# Selection of crystals of space group Im-3 by volume per atom

The search seeks, among 9 crystals of space group Im-3, one with a volume per atom of 10.30 Å³ to within 0.02 Å³, calculating each candidate in turn with PBE+U in VASP.

Known values of mean atomic mass for the candidates are as follows.

```
candidate    mean atomic mass (u)
SrCo3Rh4O12                  43.4
PrFe4Co3O12                  36.7
GdPt4Ge12                   106.4
YMn3Cr4O12                   32.7
SrMn3Ge4O12                  36.7
LaFe7O12                     36.1
LiCo3Ru4O12                  39.0
CaMn4Co3O12                  31.4
NdMn7O12                     36.0
```

For crystals of space group Im-3, earlier results indicate that the volume per atom mostly rises with the mean atomic mass: a higher mean atomic mass usually means a larger volume per atom. This informs the selection.

1. The first calculation, of CaMn4Co3O12, yields 10.19 Å³.
2. Too low, so the search turns to a higher mean atomic mass, choosing NdMn7O12 (36.0 u), which gives 10.82 Å³.
3. The value is too high. YMn3Cr4O12 is calculated next, because its mean atomic mass of 32.7 u is lower. The result is 10.46 Å³.

The results so far and the search rule place the sought crystal at a mean atomic mass between 31.4 u and 32.7 u, but none of the remaining candidates falls in this range. The closest result, 10.19 Å³, was obtained for CaMn4Co3O12.